Here the question is at what strain along [11-20] under uniaxial stress the minimum direct gap of AlGaInN3 (P3m1) comes to 0.77 eV within 0.01 eV, and it is answered by PBE+D3(BJ) calculations run in CP2K 2026.2. Before these calculations, the structures had been relaxed with PBEsol. At 0, +1.2, +2.4 and +3.6 %, and at no other setting, runs could be performed.

The search begins at 0 %, where the result is 0.80 eV. The first run was made at one end of the available range, and its result was too high. Only settings on one side of it therefore remain, and the next run uses +1.2 %, which gives 0.77 eV. This lies within the tolerance, so the search ends here.